The question was which of 9 films that contain rubidium has an ionisation energy of 3.698 eV, within 0.200 eV. The ionisation energy had to be calculated with PBE in GPAW for one candidate at a time. The crystal structures had been relaxed beforehand with PBEsol.

From earlier calculations, the band gap of every candidate is already known. The values are as follows.

```
candidate         crystal structure    film  band gap (eV)
Rb2S3(100)                   Cmc2_1  11.0 Å           1.40
Rb4PdPtC4(010)                 C2/m  10.7 Å           0.52
RbSO2F(001)                  P2_1/m   6.8 Å           4.42
RbAuTe(001)                    Pmma  14.4 Å           1.69
CsRbSnF6(11-20)                P3m1  12.4 Å           5.17
CsRbTiF6(11-20)                P3m1  12.1 Å           4.55
RbLiF2(001)                    C2/c   7.7 Å           5.12
RbTiPBr2(11-20)               P-6m2   4.2 Å           0.58
RbBa2PCl2(11-20)              P-6m2   4.5 Å           1.10
```

The search was guided by a trend seen in earlier results for films that contain rubidium, namely that a larger band gap mostly comes with a higher ionisation energy. I began with RbLiF2(001), whose ionisation energy came out as 6.038 eV. As the value was too high, I moved to RbSO2F(001), whose band gap of 4.42 eV is smaller. It gave 6.038 eV. This value is too high. A smaller band gap was called for, so I chose RbAuTe(001), at 1.69 eV, which gave 3.581 eV. This is the crystal I was looking for, so the search ends here.